For Cu2ZnSnS4 (I-4), we ask which biaxial strain in the (110) plane gives a density of 4.40 g/cm³, with a tolerance of 0.01 g/cm³, and answer it with PET-OMat-S runs in UPET. Runs can be performed at 0, +0.8, +1.6 and +2.4 %, but not at any intermediate setting.

The first calculation, at +2.4 %, yields 4.35 g/cm³.

The result so far is too low. Since stretching a crystal usually lowers its density, we move to +0.8 %, which gives 4.44 g/cm³.

A straight line through the last two runs reaches the target at about +1.51 %. The nearest available setting, +1.6 %, gives 4.40 g/cm³.

That result meets the target of 4.40 g/cm³ within the tolerance, and we stop after three runs.